# Screening crystals that contain sulfur by minimum direct gap

Task: among 11 crystals that contain sulfur, find one with a minimum direct gap of 1.87 eV, within 0.10 eV. I compute one candidate at a time, using PW91 in GPAW. I relaxed all crystal structures with PBE before these calculations. The mean atomic mass is known in advance for all candidates:

| candidate | structure | mean atomic mass (u) |
|---|---|---|
| Ca4Al6SO12 | I-43m | 23.8 |
| ZnCdSeS | P3m1 | 72.2 |
| SnPS3 | P2_1/c | 49.2 |
| Zn3Cd2Hg3S8 | P3m1 | 80.0 |
| Mg4Al6SO12 | I-43m | 21.0 |
| Mg2Zn3Hg3S8 | P3m1 | 68.9 |
| Al6Cd4SO12 | I-43m | 36.3 |
| Zn2Hg3PbS6 | P3m1 | 94.3 |
| CdPbS2 | P3m1 | 95.9 |
| SnPbTeS | R3m | 121.4 |
| Ge3SnSe2S2 | Imm2 | 69.8 |

Previous results for crystals that contain sulfur link mean atomic mass and minimum direct gap. Those with a higher mean atomic mass mostly have a smaller minimum direct gap, and I choose on that basis.

Starting with Ca4Al6SO12: 3.74 eV. Too high. Moving to a higher mean atomic mass, the next choice is Mg2Zn3Hg3S8 (68.9 u), which yields 0.37 eV. A linear estimate gives a mean atomic mass of about 48.8 u. Among the remaining candidates, SnPS3 is closest with 49.2 u. It gives 1.88 eV. This crystal meets the target. Done after three runs.